Which share of Ge replaced by Si yields the wanted lattice parameter b in Ni2PdPtGe4 (Pm)

Which share of Ge replaced by Si gives Ni2PdPtGe4 (Pm) a lattice parameter b of 3.511 Å? A deviation of up to 0.010 Å is accepted. The lattice parameter b is calculated with MACE-MPA-0 in MACE 0.3.16. The available settings are 0, 25, 50, 75 and 100 %. No others can be computed.

At 100 %, the result is 3.425 Å. The value from the first run is too low. That run used an extreme setting, so every remaining setting lies on one side. We try 50 % next and get 3.507 Å. That is within the tolerance, so no further run is needed. Total: two runs.